## The share of Sc replaced by Lu at which YSc3O6 (R3) reaches the maximum zone-centre vibration frequency I was after

For YSc3O6 (R3), I searched for the share of Sc replaced by Lu that sets its maximum zone-centre vibration frequency to 639 cm⁻¹, within 2 cm⁻¹, using PBEsol in VASP 6.6.1. The settings available to me were limited to 0, 33.3, 66.7 and 100 %.

At 66.7 %, the result is 623 cm⁻¹.

Since the value is too low and one run cannot show the direction, I added a run at 33.3 %. It gives 638 cm⁻¹.

So 33.3 % does it, giving 638 cm⁻¹. The search needed two runs.